At what biaxial strain in the (11-20) plane does the strain normal to the plane of SiC (wurtzite) reach 0.75 %, to within 0.08 %? This question is addressed here by calculations with MEAM in LAMMPS. The set of settings at which calculations were possible is limited to -1.6, -0.8, +0.8 and +1.6 %.

The search begins at +0.8 %, where the value obtained is -0.38 %. The value obtained so far is too low. Since a crystal that is stretched in a plane usually gets thinner across it, the next run uses -0.8 %, which gives 0.38 %. On a linear estimate from the last two points, the target should be reached at roughly -1.58 %. At -1.6 %, the nearest setting available, the calculation gives 0.78 %. The target is thus reached within the tolerance, and the search ends here.